Selecting from crystals that contain indium by formation energy

This brief records a search among 10 crystals that contain indium for a formation energy of -1.9312 eV/atom (tolerance 0.0900 eV/atom). Each candidate is calculated in turn with SIESTA 5.4.2 at the LDA level. Earlier calculations provide the mean nearest-neighbour distance for every candidate, as given in the following table.

| candidate | mean nearest-neighbour distance (Å) |
|---|---|
| In6Sb2As3P (Cm) | 2.7290 |
| InBSb2 (R3) | 2.2600 |
| In4Si2GeSnO14 (Cm) | 1.7991 |
| AlGa6InAs8 (Pm) | 2.4457 |
| Al3InCd2O8 (R-3m) | 1.9691 |
| AlInS3 (R-3c) | 2.4004 |
| In5Sn (R32) | 3.2664 |
| In2O3 (Pbcn) | 2.1355 |
| AlGa2InAs4 (Cm) | 2.4627 |
| Al3Ga2InAs6 (Pm) | 2.4502 |

The selection is guided by a trend seen in earlier results for crystals that contain indium: those with a larger mean nearest-neighbour distance tend to have a higher formation energy.

The search starts with AlInS3, and the result is -0.9117 eV/atom.

Being too high, the last result points to a smaller mean nearest-neighbour distance. Al3InCd2O8, with 1.9691 Å, is calculated next and gives -2.6639 eV/atom.

From the last two results, a straight line indicates a mean nearest-neighbour distance of roughly 2.1495 Å. In2O3, whose mean nearest-neighbour distance of 2.1355 Å is nearest among those left, gives -1.9113 eV/atom.

This crystal therefore meets the requirement, and the search concludes after three runs.